For AlIn7Sb5P3 (P3m1), the biaxial strain in the (0001) plane giving a volume per atom of 30.5 Å³ within 0.1 Å³ is located by calculations with PET-OMAD-S in UPET. Runs can be performed at 0, +0.8, +1.6 and +2.4 %, and at no other setting.

Starting at 0 %, the calculation returns 30.2 Å³. It is known that stretching a crystal usually gives it more volume. As the value was too low, the search moved to +0.8 %, and the result was 30.5 Å³. This lies within the tolerance of the target value, and the search ends here.